In this part we want to find the biaxial strain in the (001) plane at which the in-plane stress of Ti2SiGeN4O2 (P1) reaches -1.33 GPa, within 0.10 GPa. To answer this we ran calculations with PBEsol in GPAW 26.7.0. The calculations could be done at -1, -0.5, +0.5 and +1 % only.

We started at +1 % and got 1.49 GPa. Since more stretching needs more tensile stress and our value was too high, it made sense to try +0.5 % next. That run gave 0.73 GPa. From a straight line through the last two runs we expect the target at about -0.86 %. The nearest setting is -1 %, giving -1.39 GPa. That is within the tolerance, so the search stops here.

Here are all of the runs from this section, listed in the order they were carried out.

```
strain (%)  in-plane stress (GPa)
1                            1.49
0.5                          0.73
-1                          -1.39
```